We search 13 crystals that contain indium for a maximum zone-centre phonon frequency without LO shift of 404 cm⁻¹, within 30 cm⁻¹, calculating one candidate after another with r2SCAN+D3(BJ)-ATM as implemented in the unnamed code.

From earlier calculations, we have the following values of volume per atom for the candidates.

```
candidate	structure	volume per atom (Å³)
GaInS2	R3m	24.0
Al2GaInN4	I-4	11.7
Al2InP2N	P3m1	18.4
Ga5InP6	Cm	20.9
Sc4InN5	C2/m	11.5
Sr2NbInO6	Fm-3m	13.6
GaIn3SbAs3	Amm2	28.4
GaIn3BiAs3	Amm2	29.0
AlIn3P4	P-43m	24.1
InBPN	P3m1	13.8
InSe	P6_3/mmc	29.9
Ga3InTe2Se2	P3m1	28.8
Ga3InTeSe3	P3m1	27.4
```

Among crystals that contain indium, earlier results indicate that the volume per atom and the maximum zone-centre phonon frequency without LO shift tend to move in opposite directions. This is used to guide the choice.

1. First up is Sr2NbInO6, which gives 866 cm⁻¹.
2. With the result above the target, we try Ga3InTeSe3, whose volume per atom of 27.4 Å³ is larger. Its result is 297 cm⁻¹.
3. A straight line through the last two results puts the target at a volume per atom of about 24.8 Å³. Of the remaining candidates, AlIn3P4 (24.1 Å³) comes closest, and it gives 401 cm⁻¹.

This crystal fits the target of 404 cm⁻¹, which ends the search.